**Finding the isotropic strain at which KF (rock salt) reaches a target width of the top valence band**

The width of the top valence band of KF (rock salt) depends on the isotropic strain. Runs with PBE in the unnamed plane-wave code are used to find where it comes to 0.36 eV, within 0.01 eV. Runs can only be done at -3, -2, 0, +1, +1.5 and +2.5 %. Nothing in between is available.

We start at +1 % and obtain 0.29 eV. This is too low, and a single run does not show which way to go. A second run at +2.5 % gives 0.26 eV. The last step went the wrong way, so the next run is at −2 %, on the other side. It gives 0.36 eV. This meets the tolerance, which ends the search after three runs.